To find the strain along [0001] under uniaxial stress at which Ca2HN (P-3m1) attains a minimum direct gap of 2.014 eV, within 0.004 eV, we performed a series of r2SCAN calculations with Quantum ESPRESSO 7.5. The geometries underlying these results were relaxed with PBEsol in a preceding step. Since runs are possible only at -3, -2, -1 and 0 %, the answer is restricted to these values.

At 0 %, the initial run gives 2.100 eV. With the first run at the edge of the range giving too high a value, the search could continue in one direction only, and the run at -1 % then gave 2.078 eV. The last step moved the value in the right direction but not far enough, so we continued to -2 %, which gives 2.059 eV. Although the change went the right way, it was too small, and the next calculation was therefore made further on, at -3 %. It yields 2.011 eV. With 2.011 eV at -3 %, the target is met, and the search was completed in four runs.